Target mean nearest-neighbour distance of CaPd2 (cubic Laves): search over pressure

Sought: the pressure at which CaPd2 (cubic Laves) has a mean nearest-neighbour distance of 2.8839 Å, within 0.0030 Å. Calculated with SevenNet-l3i5 in SevenNet. Runs are possible only at the following settings: 0, 1.5, 3, 4.5 and 6 GPa.

A first run at 0 GPa yields 2.8991 Å.

The value so far is too high. Since pressure usually brings the atoms closer together, the next run uses 3 GPa, which gives 2.8707 Å.

The last two runs, joined by a straight line, put the target at about 1.6 GPa. The run at 1.5 GPa, nearest available, gives 2.8843 Å.

With 2.8843 Å, the run at 1.5 GPa meets the target after three runs.